## Setting the uniaxial stress of TaNb3N4 (P-6m2) through the strain along [11-20] under uniaxial stress

Search over strain along [11-20] under uniaxial stress for TaNb3N4 (P-6m2), target uniaxial stress 3.58 GPa within 0.80 GPa, using PBE in VASP. The settings are limited to -1.6, -0.8, +0.8 and +1.6 %.

Run 1, at -0.8 %, gives -4.09 GPa. The value is too low. Since more stretching needs more tensile stress, the next setting is +1.6 %, which gives 7.57 GPa. A straight line through the last two results points to about +0.78 %. +0.8 % is the nearest setting and gives 3.89 GPa. The target of 3.58 GPa is met within tolerance, so the search stops here.